Minimum direct gap of HfPbO3 (Pbam) as a function of strain along [010] under uniaxial stress, and where it meets the target

We want to know at which strain along [010] under uniaxial stress the minimum direct gap of HfPbO3 (Pbam) comes to 2.626 eV, give or take 0.004 eV. The calculations were done with PBE in CP2K. Keep in mind that we can run it at -1, -0.5, 0, +0.5 and +1 %, and at no other setting.

The first run was at 0 %, with a result of 2.680 eV. That is too high, and from one run alone it isn't clear which way to go, so the second run was at -0.5 %. It gave 2.701 eV. Drawing a straight line through the last two results puts the target at roughly +1.29 %. The closest setting I could use was +1 %, and it gave 2.628 eV. That meets the target within the tolerance, so there was no need to go further. In all, the search used three runs.